Which of 11 crystals that contain copper has an elastic constant C13 of 157 GPa, within 5 GPa? The elastic constant C13 is calculated with PET-OMat-S in UPET 0.3.1, one candidate at a time.

For each candidate, the volume per atom is already known from previous calculations:

```
candidate	volume per atom (Å³)
Cu3Rh (R-3m)	12.565
Co5Ni2Cu (P3m1)	10.922
CuPtIrRu (P4mm)	14.024
Ni4Cu5Sn3 (P3m1)	13.656
AlNiCu (I4mm)	12.058
AlGaCu2Rh2Ru2 (P4mm)	13.390
CrCuAsBr (R3m)	20.668
CuPdSn2 (P-3m1)	20.039
Al3CuAs2Se2 (P-4m2)	22.840
CuInS2 (I-42d)	21.727
Cu3Ir (I4/mmm)	12.637
```

Within crystals that contain copper, the elastic constant C13 has mostly been lower where the volume per atom is larger, according to earlier results. This rule, limited to crystals that contain copper, steers the choice of candidates.

We begin with Al3CuAs2Se2. Its elastic constant C13 comes out as 50 GPa. That is too low, so the next candidate has a smaller volume per atom: Cu3Ir, with 12.637 Å³. It gives 164 GPa. A linear estimate from the last two results places the target near a volume per atom of 13.264 Å³. The closest remaining candidate is AlGaCu2Rh2Ru2, at 13.390 Å³. It gives 159 GPa. With this result the search is complete, and this is the crystal that was looked for.